Which biaxial strain in its plane gives SnBiSbTe4 (single layer) a film height of 11.37 Å, to a tolerance of 0.02 Å? Runs with PBE in GPAW 26.7.0 settle the question. The settings open to calculation are restricted to -1.5, 0, +1.5 and +3 %.

The first calculation, at 0 %, yields 11.21 Å. Since the result is too low and its trend with the setting is not yet known, a further run follows at +1.5 %, with 11.05 Å.

From the last two runs, a linear estimate puts the target at about -1.5 %. At -1.5 %, the nearest setting to this, the result is 11.37 Å. The target of 11.37 Å is met at -1.5 %, with 11.37 Å, after three runs.

The following table gives every run, in the sequence in which it was performed.

```
strain (%)	height (Å)
0	11.21
1.5	11.05
-1.5	11.37
```